### Crystals of space group R-3m that contain germanium screened for elastic constant C13

Which of 12 crystals of space group R-3m that contain germanium has an elastic constant C13 of 39.6 GPa, within 4.0 GPa? The elastic constant C13 is calculated with PBEsol in VASP, one candidate at a time.

The volume per atom of every candidate has been calculated before. These values appear in the table.

| candidate | volume per atom (Å³) |
|---|---|
| Sc2GeS | 18.68 |
| Cs2Ge2O3 | 23.22 |
| Hf3Ge3N8 | 11.60 |
| SiGe | 21.27 |
| SiGe5N8 | 9.66 |
| BaGeF6 | 13.68 |
| HfGe5N8 | 10.57 |
| GeSb2Te2Se2 | 26.02 |
| Sc2GeTe | 22.47 |
| PtGeO2 | 12.19 |
| ZnGeN2 | 9.51 |
| Ge2SeS | 20.24 |

We rely on a trend seen in crystals of space group R-3m that contain germanium. There, the elastic constant C13 is mostly lower when the volume per atom is larger. The trend applies only to crystals of space group R-3m that contain germanium.

For the first candidate, Sc2GeS, the elastic constant C13 is 68.4 GPa. This is too high. The next candidate should have a larger volume per atom. Cs2Ge2O3, at 23.22 Å³, gives 5.0 GPa. By a linear estimate, the target corresponds to a volume per atom of about 20.74 Å³. Among those left, Ge2SeS (20.24 Å³) is closest. The calculation gives 46.2 GPa. The last two results, joined by a straight line, suggest a volume per atom of about 20.72 Å³. Next is SiGe, whose volume per atom of 21.27 Å³ comes nearest. It gives 34.8 GPa. The range from 20.24 Å³ to 21.27 Å³ is where the wanted volume per atom should lie. That range follows from the results so far and the rule that guided the search. It contains no untried candidate. The closest result was 34.8 GPa, for SiGe. The search ends here without a match.